Matching a required formation energy among crystals that contain sodium

The task is to find, among 11 crystals that contain sodium, one with a formation energy of −1.654 eV/atom within 0.100 eV/atom. Candidates are calculated one by one with PW91 in SIESTA 5.4.2. The following table lists the mean nearest-neighbour distance for every candidate, taken from earlier calculations.

```
candidate      structure  mean nearest-neighbour distance (Å)
Na3LiI4            P-43m                                2.946
Na3CuI4            P-43m                                2.809
Na3CuCl4           P-43m                                2.485
NaSn2             I4/mmm                                3.235
NaLiS       half-Heusler                                2.701
Na2Mg2SeC           Pmm2                                2.486
Na2TaNbO6             R3                                2.036
NaLiTaNbO6            R3                                1.990
Na4Au2TeC           Amm2                                2.509
NaTiO3              P4mm                                1.977
Na3CuBr4           P-43m                                2.620
```

The search is guided by a trend seen in earlier results for crystals that contain sodium: where the mean nearest-neighbour distance is larger, the formation energy is mostly higher as well.

1. Starting with NaLiS, the result is −1.224 eV/atom.
2. Since the value lies above the target, Na4Au2TeC is chosen next for its smaller mean nearest-neighbour distance of 2.509 Å. It yields −0.081 eV/atom.
3. This goes against the rule of thumb: the value for Na4Au2TeC lies further from the target. Other factors besides the mean nearest-neighbour distance play a part. To lower the result, a crystal with a smaller mean nearest-neighbour distance is taken: NaTiO3 (1.977 Å). Its result is −2.401 eV/atom.
4. A straight line through the two latest results gives about 2.148 Å for the mean nearest-neighbour distance. The nearest candidate left, Na2TaNbO6 at 2.036 Å, gives −2.698 eV/atom.
5. For Na2TaNbO6, the result moved the wrong way. The mean nearest-neighbour distance is therefore not the only guide. Since the value lies below the target, Na3CuCl4 is chosen next for its larger mean nearest-neighbour distance of 2.485 Å. It yields −1.629 eV/atom.

The result lies within the tolerance, so this crystal is the one sought. The search took five runs.